This search asks which of 9 crystals that contain oxygen reaches a band gap of 6.54 eV, within 0.10 eV. We use GLLB-SC in GPAW and calculate one candidate at a time. The structures themselves come from an earlier relaxation with PBEsol, not from the method used for the properties. The mean atomic mass is already known for every candidate and is listed in the table below.

```
candidate,structure,mean atomic mass (u)
CO2,P3_221,15
BaZr2SnO6,P4/mmm,53
TiSi2GeN4O2,P1,26
Y3GaO6,Cmc2_1,43
RbSO2F,P2_1/m,34
HfWO5,I4mm,63
AlGaO3,P2_1,29
ScGaO3,C2/m,33
Sr2TiPbO6,P4mm,53
```

Our choice was guided by earlier results for crystals that contain oxygen, which show that those with a higher mean atomic mass mostly have a smaller band gap. We begin the search with HfWO5 and obtain a band gap of 3.48 eV. Since we are below the target, we look for a lower mean atomic mass. For Y3GaO6 it is 43 u, and the result is 6.58 eV. So this is the crystal that was sought, and the search ends at this point.